This entry documents a search for the biaxial strain in the (010) plane at which SiGe4SnPb2 (Amm2) attains an in-plane stress of 0.632 GPa (tolerance 0.100 GPa), using PBE in the unnamed plane-wave code. Calculations are available only at the following settings: -1.5, -0.75, +0.75 and +1.5 %.

At -1.5 %, the initial calculation yields -1.417 GPa. As more stretching needs more tensile stress, and the value obtained so far was too low, the search continued with -0.75 %. The result was -0.693 GPa.

On a straight line through the last two results, the target lies at approximately +0.62 %. At +0.75 %, the closest available setting, the value is 0.672 GPa. As the result falls within the tolerance, the search is complete.